The aim is to find the biaxial strain in the (110) plane at which the minimum optical phonon frequency of Be2Ge (antifluorite) reaches 289.08 cm⁻¹, to within 2.00 cm⁻¹. The minimum optical phonon frequency is calculated with MACE-MPA-0 in MACE. Calculations are available only at the following settings: 0, +0.75, +1.5 and +2.25 %.

Starting at +0.75 %, the result is 275.89 cm⁻¹.

That falls short of the target, but one point alone does not indicate which way to go. A second run at +1.5 % gives 264.79 cm⁻¹.

Drawing a straight line through the last two results gives about -0.14 % for the target. The run is made at 0 %, the nearest available setting, and yields 288.55 cm⁻¹.

This value is acceptable, being within the tolerance, and the search concludes with three runs in all.